Finding the pressure that gives Y2Sc3AlN6 (C2/m) a desired volume per atom

This section seeks the pressure at which Y2Sc3AlN6 (C2/m) attains a volume per atom of 11.718 Å³, to within 0.040 Å³, using r2SCAN as implemented in the unnamed code. Calculations are available only at 0, 5, 10 and 15 GPa, so the answer can be given only in terms of these settings.

The first setting tried is 0 GPa, which gives 12.007 Å³. The present value is too high. Given that pressure lowers the volume per atom, the appropriate step is towards 10 GPa, and the run at that setting returned 11.464 Å³.

From a straight line through the last two results, the target should be reached at about 5.3 GPa, and the run at the nearest available setting, 5 GPa, yields 11.720 Å³. Since this agrees with the target of 11.718 Å³ within the tolerance, no further runs are needed.

For reference, the table that follows lists every run discussed so far, arranged in the sequence in which it was performed.

<table>
<tr><th>pressure (GPa)</th><th>volume per atom (Å³)</th></tr>
<tr><td>0</td><td>12.007</td></tr>
<tr><td>10</td><td>11.464</td></tr>
<tr><td>5</td><td>11.720</td></tr>
</table>